Finding the strain along [100] under uniaxial stress that gives BaCaTi2O6 (Imm2) the wanted density

For BaCaTi2O6 (Imm2), we want the strain along [100] under uniaxial stress at which its density equals 4.831 g/cm³ within 0.005 g/cm³. Runs with PBE in VASP settle this. The settings available for the runs were -3, -2, -1 and 0 %, and no others.

Starting with 0 %, we get 4.758 g/cm³.
The value so far is too low. Since stretching a crystal usually lowers its density, the next setting should lie on the side that corrects this, so we try -2 %, which gives 4.832 g/cm³.
Since the result now agrees with the target within the tolerance, no further runs are needed.
If we interpolate between the runs, a value of exactly 4.831 g/cm³ would lie near -1.97 %.